The aim is to find the thickness of a film with (10-10) faces that brings the electron affinity of InP (wurtzite) to 3.5 eV, within 0.1 eV. Each run is an HSE06@PBE calculation in GPAW. All geometries had been relaxed with PBE prior to the calculations reported here. For reference, the available settings are 3.6, 7.3, 10.9 and 14.6 Å, and no others.

A first run is made at 10.9 Å. The result is 4.0 eV. This is too high. One run does not show which way to go, so a second run is made at 7.3 Å. It gives 3.9 eV. Continuing in the same direction, the next run is at 3.6 Å, with a result of 3.4 eV. The value is now close enough to 3.5 eV, and the search ends after three runs.